At which shear strain between [010] and [001] does the minimum direct gap of BaSrZr2O6 (Amm2) come to 5.489 eV, within 0.004 eV? To answer this, HSE06@PBE calculations are run in GPAW at several settings. Before these calculations, the structures had been relaxed with a different method, PBEsol. Calculations are possible at 0, +1.5, +3 and +4.5 %. Settings in between these values are not covered.

The first run, at 0 %, gives 5.477 eV.

Because the first run was made at an extreme setting and came out too low, every remaining choice lies on one side of it. The workflow therefore moves to +1.5 %, and this run returns 5.498 eV. At this point the search stops with no match. The results for 0 % and +1.5 % enclose the target of 5.489 eV, but both lie outside the tolerance, and no setting exists between them. The closest result belongs to +1.5 %, which gives 5.498 eV. A straight line through the two results meets the target at about +0.9 %.